At which share of Ge replaced by Ti does the formation energy of Ge2As2O (Cmc2_1) reach -0.4782 eV/atom, within 0.0400 eV/atom? We answer this with PBE calculations in Quantum ESPRESSO 7.5. We can run calculations only at 0, 25, 50, 75 and 100 %.

A first run at 50 % returns -0.6953 eV/atom. To find the direction after a result below the target, we run at 75 % and obtain -0.9123 eV/atom.

A straight line through the last two runs reaches the target at about 25 %. The nearest available setting is 25 %, which gives -0.4965 eV/atom. That is within the tolerance, which ends the search after three runs.